At which pressure does GeS (rock salt) reach a lattice parameter a of 5.331 Å, within 0.008 Å? We answer this with r2SCAN calculations in VASP 6.6.1. Only the settings 0, 2.5, 5 and 7.5 GPa are available for runs.

We start at 0 GPa and obtain 5.389 Å. The value so far is too high. Since pressure usually shortens the lattice parameters, the next run uses 5 GPa, which gives 5.275 Å. A straight line through the last two runs reaches the target at about 2.5 GPa. The nearest available setting is 2.5 GPa, which gives 5.328 Å. That is close enough to the target of 5.331 Å, and the search stops here.

All runs, in the sequence in which they were carried out, are collected here.

```json
[
  {"pressure (GPa)": 0, "a (Å)": 5.389},
  {"pressure (GPa)": 5, "a (Å)": 5.275},
  {"pressure (GPa)": 2.5, "a (Å)": 5.328}
]
```